Which of the films that contain oxygen has the wanted band gap

Here are 11 films that contain oxygen. We want one whose band gap comes to 3.630 eV, within 0.100 eV. Candidates are calculated one after another with PBEsol in Quantum ESPRESSO. Earlier calculations already give the mean nearest-neighbour distance of each candidate. The table below lists them.

```
candidate	crystal structure	film	mean nearest-neighbour distance (Å)
CoPtSeO(11-20)	R3m	4.6 Å	1.9941
AlAgO2(11-20)	P6_3/mmc	4.3 Å	1.8663
PbO2(110)	rutile	3.5 Å	2.1495
NiWO4(001)	P2/c	4.9 Å	1.8078
BaHfO2(11-20)	R3m	3.7 Å	2.1916
ScNbO4(100)	Pmn2_1	8.5 Å	1.8909
TiO2(001)	Pbcn	4.9 Å	1.7997
SrFeCuO3(010)	Amm2	3.9 Å	1.9302
ZrSiO4(100)	I-4m2	5.6 Å	1.7652
ZrTiO4(110)	C2/m	3.6 Å	1.8761
SiO2(001)	P4_32_12	8.8 Å	1.5874
```

In earlier results for films that contain oxygen, those with a larger mean nearest-neighbour distance mostly had a smaller band gap. This rule shapes which candidate comes next. The first candidate is BaHfO2(11-20). Its band gap comes out at 0.000 eV. This is below the target. A candidate with a smaller mean nearest-neighbour distance should help, and NiWO4(001) has one, at 1.8078 Å. Its result is 0.460 eV. The result is too low. The next pick is SiO2(001), with a smaller mean nearest-neighbour distance of 1.5874 Å. It returns 3.652 eV. That result is close enough to the target of 3.630 eV. The search ends with this crystal.